# Which of the films that contain lithium has the band gap I want?

Among 8 films that contain lithium I want to find one with a band gap of 5.03 eV, within 0.20 eV. The band gap is computed with PBE in VASP 6.6.1 for one candidate after another.

Earlier calculations give me the mean nearest-neighbour distance for each candidate, as follows.

| candidate | crystal structure | film | mean nearest-neighbour distance (Å) |
|---|---|---|---|
| LiBO2(110) | I-42d | 4.5 Å | 1.52 |
| Li4BrCl3(10-10) | – | 14 Å, Br at the surface | 2.38 |
| LiAlO2(11-20) | R-3m | 8.5 Å | 1.89 |
| Ca2Li(110) | – | 7 Å, Ca at the surface | 2.98 |
| Li2Zn3Au(111) | – | 11 Å, Au at the surface | 2.54 |
| Li2NbSbO6(11-20) | R-3 | 5.2 Å | 1.92 |
| Li2Te(111) | – | 11 Å, Li at the surface | 2.78 |
| LiGa2Ru(110) | – | 11 Å, Ga at the surface | 2.58 |

Within films that contain lithium, earlier results point to a trend: the mean nearest-neighbour distance and the band gap mostly move in opposite directions. I choose the next candidate with this in mind. I start with LiAlO2(11-20), whose band gap comes out at 3.53 eV. The value falls short, so I look for a smaller mean nearest-neighbour distance and pick LiBO2(110), at 1.52 Å. Its result is 5.05 eV. This is near enough to 5.03 eV, and I take this crystal as the one sought.